This section asks which of 16 films with (11-20) faces reaches an electron affinity of 2.810 eV, to within 0.100 eV. Candidates are calculated one by one with HSE06@PBE in GPAW. Structural relaxation preceded these calculations and was done with PBE.

The candidates are listed below together with their band gap. Each value is taken from earlier calculations.

\begin{tabular}{lrrr}
\hline
candidate & crystal structure & film & band gap (eV) \\
\hline
SiGe3(11-20) & R3m & 10.0 Å, H-capped & 1.47 \\
Ge2SnTeSe2(11-20) & P3m1 & 8.3 Å & 1.17 \\
YAlO3(11-20) & R-3c & 5.3 Å & 5.53 \\
SnPbTeSe(11-20) & R3m & 4.5 Å & 1.58 \\
Si5Sn(11-20) & P3m1 & 4.0 Å, H-capped & 2.74 \\
CaCN2(11-20) & R-3m & 9.3 Å & 3.83 \\
YBiO3(11-20) & P3m1 & 3.8 Å & 4.68 \\
CdPbTeSe(11-20) & R3m & 6.5 Å & 2.23 \\
Li2TaNbO6(11-20) & R-3 & 7.8 Å & 4.63 \\
GaAs(11-20) & wurtzite & 6.1 Å & 1.49 \\
Al3SbAs2(11-20) & P3m1 & 4.2 Å & 2.43 \\
B2PN(11-20) & P3m1 & 8.7 Å & 1.71 \\
InBSbP(11-20) & P3m1 & 3.9 Å & 1.46 \\
ZnBeTeS(11-20) & R3m & 5.9 Å & 2.21 \\
LiAlO2(11-20) & R-3m & 7.1 Å & 4.90 \\
Ga3InP4(11-20) & P3m1 & 5.9 Å & 1.79 \\
\hline
\end{tabular}

For films with (11-20) faces, earlier results link band gap and electron affinity. Those with a larger band gap mostly have a smaller electron affinity. This relation guides the choice. The first candidate, YAlO3(11-20), gives 1.990 eV. A result that is too low calls for a smaller band gap. The candidate CaCN2(11-20) has 3.83 eV. It yields 1.304 eV. The rule of thumb fails for CaCN2(11-20), whose result moved away from the target. The band gap does not determine everything. Being below the target, this calls for a candidate with a smaller band gap. SiGe3(11-20), at 1.47 eV, gives 3.296 eV. A straight line through the last two results puts the target at a band gap of about 2.05 eV. Of the crystals left, ZnBeTeS(11-20) comes nearest (2.21 eV) and gives 3.777 eV. The result for ZnBeTeS(11-20) runs against the expected trend. Thus the band gap is not the only factor. Since the result is too high, Si5Sn(11-20) is chosen next for its larger band gap of 2.74 eV. It yields 2.764 eV. Si5Sn(11-20) gives 2.764 eV, which meets the target. In total, five runs were needed.